We run LAMMPS 22 Jul 2025 with rigid-ion Morse on ZrTiO4 (Cmmm) and change the biaxial strain in the (001) plane until the strain normal to the plane lands on -0.341 %, within 0.070 %. The settings we can actually compute are -1, -0.5, +0.5 and +1 %, and that is the full list.

We start at -0.5 % and get 0.344 %.
Right now we are too high. Here the physics helps: a crystal that is stretched in a plane usually gets thinner across it. That points us to +1 %, which gives -0.646 %.
A straight line through the last two runs hits the target at about +0.54 %. The nearest setting we can use is +0.5 %, and it gives -0.328 %.
That is within the tolerance, so we stop here after three runs.